A worked search: the band gap of crystals of space group P6_3mc

In this example we had 15 crystals of space group P6_3mc and wanted to find one with a band gap of 2.9 eV, within 0.2 eV. We calculated the band gap with r2SCAN in VASP, one candidate at a time. The following table shows the formation energy for each candidate, taken from earlier calculations.

| candidate | formation energy (eV/atom) |
|---|---|
| ZrTiRe4 | -0.3447 |
| SrGeO3 | -2.3920 |
| CuCNO | -0.1910 |
| Ti2AlMoC2 | -0.7523 |
| CuTeCN | 0.2992 |
| SnSiO4 | -2.1760 |
| GeSnO4 | -1.5045 |
| In2BN3 | 0.0950 |
| Ge3Sn | 0.0593 |
| MgS | -1.6566 |
| LaTeF | -2.8915 |
| NaSnN | -0.2122 |
| TiGeO4 | -2.4852 |
| HfGeO4 | -2.6647 |
| CdHClO | -1.2776 |

Among crystals of space group P6_3mc, a higher formation energy had mostly gone together with a smaller band gap in earlier results. This pattern helped us decide which candidate to try.

As the first candidate we took NaSnN. The result was 1.5 eV.

Since the value was too low, the next candidate needed a lower formation energy. We took CdHClO (-1.2776 eV/atom), which gave 3.1 eV.

Its result fell within the tolerance of the target, and we ended the search after two runs.